# Finding the biaxial strain in the (0001) plane at which GaInO3 (R-3) reaches a target volume per atom

At which biaxial strain in the (0001) plane the volume per atom of GaInO3 (R-3) comes to 11.65 Å³, within 0.01 Å³, is settled here by calculations with CHGNet 0.3.0 in the chgnet package. Within this work, runs are possible at -0.5, 0, +0.5 and +1 % and at no other settings.

At 0 %, the first run yields 11.59 Å³. It is known that stretching a crystal usually gives it more volume. With the present value too low, the next run therefore uses +1 %, which yields 11.70 Å³. From a straight line through the last two points, about +0.55 % should reach the target. Running at the nearest setting, +0.5 %, gives 11.65 Å³. Since this result is close enough to the target of 11.65 Å³, the search ends.